### Locating a required minimum direct gap among crystals that contain aluminium

Among 14 crystals that contain aluminium, a crystal with a minimum direct gap of 2.9 eV, within 0.2 eV, is sought. Candidates are calculated one after another with HSE06@PBE, using GPAW. The geometries were not optimized with the present method. They had been relaxed with r2SCAN in advance. The candidates are listed below together with their mean atomic mass, which is known in advance.

```
candidate       structure  mean atomic mass (u)
TaNbAl2O8            Pnc2                  38.0
AlGa4Sb5             Imm2                  91.5
AlBN2                  Cm                  16.5
Al2In2As3P             Pm                  67.4
AlP           zinc blende                  29.0
Al3Ga3Sb4As2           Cm                  77.2
Al5GaAs6             Pmm2                  54.5
Al2GaBSb4              Cm                  77.7
Al2InAs3             P3m1                  65.6
AlAs          zinc blende                  51.0
Al3GaH12             R-3m                  10.2
Hf2Al2O7             C2/m                  47.5
Al5SbAs3P              Cm                  51.2
Al2AsP                 Cm                  40.0
```

Earlier results show a trend for crystals that contain aluminium: those with a higher mean atomic mass mostly have a smaller minimum direct gap. Candidates are chosen with this in mind. The first calculation concerns Al2In2As3P. Its minimum direct gap comes out at 1.5 eV. As the value is too low, a candidate with a lower mean atomic mass is selected, namely Hf2Al2O7, with 47.5 u. Its result is 5.4 eV. A straight line through the last two results puts the target at a mean atomic mass of about 60.3 u. Of the remaining candidates, Al2InAs3 comes closest (65.6 u), and it gives 1.6 eV. From the last two results, a straight line gives a mean atomic mass of about 59.4 u as the estimate for the target. The candidate closest to it among those remaining is Al5GaAs6 (54.5 u), for which the calculation gives 2.1 eV. The result lies below the target. Moving to a lower mean atomic mass, the next candidate is AlAs (51.0 u), which gives 2.8 eV. The crystal thus meets the target of 2.9 eV, and the search concludes.